## CsRbPb2I6 (P4/mmm): the pressure required for a prescribed mean nearest-neighbour distance

We sought the pressure at which the mean nearest-neighbour distance of CsRbPb2I6 (P4/mmm) reaches 3.18 Å, within 0.01 Å, using PET-MAD-S 1.6 calculations in UPET. Runs can be carried out only at 0, 1.5, 3, 4.5 and 6 GPa, with no intermediate settings.

At 0 GPa, the initial run returns 3.42 Å. With the current value too high, the choice of the next setting follows from the fact that pressure usually brings the atoms closer together. Accordingly, 3 GPa is calculated next and yields 3.27 Å. From a straight line through the last two points, the target should lie at roughly 4.8 GPa. The run at 4.5 GPa, the nearest setting available, yields 3.22 Å. According to a linear estimate from the last two runs, the target is reached at about 5.7 GPa. At 6 GPa, the closest available setting, we find 3.18 Å. The value is within the tolerance, which ends the search.